At which thickness of a film with (311) faces does the band gap of Li2O (antifluorite) reach 3.102 eV, within 0.002 eV? Calculations with r2SCAN+D3(BJ)-ATM in the unnamed code answer this. Calculations are available only at the following settings: 5.5, 9.7, 13.8 and 18 Å.

The search begins at 5.5 Å, with a result of 2.633 eV.

The opening run took the outermost setting and fell short of the target. This leaves a single direction open. Moving to 13.8 Å gives 3.102 eV. That falls within the tolerance, which ends the search. It took two runs in total.